# Searching crystals of three elements for a chosen maximum zone-centre phonon frequency without LO shift

Candidate by candidate, r2SCAN calculations in the unnamed code test 10 crystals of three elements for a maximum zone-centre phonon frequency without LO shift within 10.00 cm⁻¹ of 431.97 cm⁻¹.

We already know the mean atomic mass for all candidates. Here are the values.

| candidate | structure | mean atomic mass (u) |
|---|---|---|
| Al2CuRh | Heusler | 55.10 |
| Ta2Nb3N5 | P-6m2 | 71.07 |
| WMoSe6 | P4/n | 94.20 |
| Al2Ga3N5 | Imm2 | 33.32 |
| CuAgSb2 | P-3m1 | 103.73 |
| VCrNi8 | P4/m | 57.25 |
| SrAlGe | P-6m2 | 62.41 |
| Mg4BeSe5 | I-4 | 50.11 |
| Li2PdO2 | Immm | 30.46 |
| Ga6AsP5 | P3m1 | 54.01 |

Earlier data on crystals of three elements suggest that the mean atomic mass and the maximum zone-centre phonon frequency without LO shift move apart: a higher mean atomic mass mostly comes with a lower maximum zone-centre phonon frequency without LO shift. The choice of candidates follows this.

1. Al2CuRh goes first, with a maximum zone-centre phonon frequency without LO shift of 314.62 cm⁻¹.
2. Since the value lies below the target, we choose Al2Ga3N5 for its lower mean atomic mass, 33.32 u. Its result is 765.30 cm⁻¹.
3. A linear estimate from the last two results points to a mean atomic mass near 49.43 u. The closest candidate left is Mg4BeSe5, at 50.11 u, which yields 435.88 cm⁻¹.

That matches the target of 431.97 cm⁻¹, and the search ends after three runs.